At which strain along [1-100] under uniaxial stress does the minimum direct gap of SiO2 (P6_222) reach 5.692 eV, within 0.005 eV? Calculations with PBEsol in VASP 6.6.1 answer this. The available settings are -3.6, -2.4, -1.2 and 0 %. Runs at other settings are not possible.

At 0 %, the first calculation gives 5.718 eV. The first run used an end of the available range and gave a value above the target. Only settings on one side remain, so -2.4 % is run next. It gives 5.662 eV. The linear estimate from the last two runs is about -1.1 %. The next run uses the nearest available setting, -1.2 %, and gives 5.695 eV. That is close enough to 5.692 eV, and no further runs are made.